Which biaxial strain in the (001) plane gives HfTi2NbO8 (Pmmm) the mean nearest-neighbour distance we want?

At which biaxial strain in the (001) plane does the mean nearest-neighbour distance of HfTi2NbO8 (Pmmm) reach 1.9998 Å, to within 0.0010 Å? Calculations with SevenNet-0 in SevenNet 0.13.0 can answer that. Not every setting is open to calculation. Runs can be carried out at -1, 0, +1 and +2 % only.

Starting at 0 %, the calculation gives 2.0079 Å. It is well established that stretching a crystal usually moves its atoms apart. Given that the current value is too high, -1 % is the natural next choice, and it yields 1.9997 Å. That meets the target within the tolerance, so no further runs are needed.